## Target mean nearest-neighbour distance among crystals that contain vanadium

Which of 16 crystals that contain vanadium has a mean nearest-neighbour distance of 1.95 Å, within 0.01 Å? The mean nearest-neighbour distance is calculated with PBEsol in VASP, one candidate at a time. The candidates, with their known mean atomic mass:

```json
[
  {"candidate": "HfTa2VO8", "structure": "C222", "mean atomic mass (u)": 59.9},
  {"candidate": "TaNb3V2C6", "structure": "C2/m", "mean atomic mass (u)": 52.8},
  {"candidate": "V4CrN5", "structure": "I4/m", "mean atomic mass (u)": 32.6},
  {"candidate": "VC", "structure": "rock salt", "mean atomic mass (u)": 31.5},
  {"candidate": "V3RuO8", "structure": "C2/m", "mean atomic mass (u)": 31.8},
  {"candidate": "VCr2O6", "structure": "P-42_1m", "mean atomic mass (u)": 27.9},
  {"candidate": "Sr2VCoO6", "structure": "P4/mmm", "mean atomic mass (u)": 38.1},
  {"candidate": "NbVMo2", "structure": "P4/mmm", "mean atomic mass (u)": 83.9},
  {"candidate": "Ta3Nb2VN6", "structure": "P321", "mean atomic mass (u)": 72.0},
  {"candidate": "VWB2", "structure": "Amm2", "mean atomic mass (u)": 64.1},
  {"candidate": "Ba3VMnO8", "structure": "R3m", "mean atomic mass (u)": 49.7},
  {"candidate": "La2VAlO6", "structure": "P4/mmm", "mean atomic mass (u)": 45.2},
  {"candidate": "HfTi2VO8", "structure": "P2/m", "mean atomic mass (u)": 37.8},
  {"candidate": "VWN2", "structure": "P-3m1", "mean atomic mass (u)": 65.7},
  {"candidate": "VCrO4", "structure": "Cmmm", "mean atomic mass (u)": 27.8},
  {"candidate": "VBi2AsO8", "structure": "I-4", "mean atomic mass (u)": 56.0}
]
```

In earlier results for crystals that contain vanadium, the mean nearest-neighbour distance is mostly larger where the mean atomic mass is higher. Candidates are chosen accordingly.

First candidate: V3RuO8, giving 1.90 Å. This is too low, so a crystal with a higher mean atomic mass comes next: HfTi2VO8, with 37.8 u. It gives 1.95 Å. The value falls inside the tolerance, so the search stops with this crystal.